# Step by step: reaching a chosen band gap in Zn7HgTe8 (Pm) by changing the biaxial strain in the (010) plane

We want to find the biaxial strain in the (010) plane at which Zn7HgTe8 (Pm) has a band gap of 0.405 eV, allowing 0.020 eV either way. Each run is a calculation with PBEsol in VASP 6.6.1. Runs are available at -1.5, 0, +1.5 and +3 % and at no other settings.

Our starting point is -1.5 %, which gives 0.893 eV.

The value from the first run, made at the end of the range, is too high. The remaining settings all lie on one side, so +1.5 % comes next. It yields 0.601 eV.

A straight line through the last two runs reaches the target at about +3.5 %. The nearest available setting is +3 %, which gives 0.412 eV.

That is within the tolerance, and no further runs are needed.